NaLiMg2F6 (Amm2): finding the pressure that gives the wanted lattice parameter a

We look for the pressure at which the lattice parameter a of NaLiMg2F6 (Amm2) reaches 7.212 Å, within 0.010 Å, and answer this with PET-OMat-S+D3(BJ) calculations in UPET. We restrict the search to 0, 2.5, 5 and 10 GPa, since the setup allows runs at these settings only.

The first result is 7.335 Å, at 0 GPa. The result so far is too high. Since pressure usually shortens the lattice parameters, the search moves to 5 GPa, which gives 7.217 Å. The value is close enough to 7.212 Å, so no further runs follow.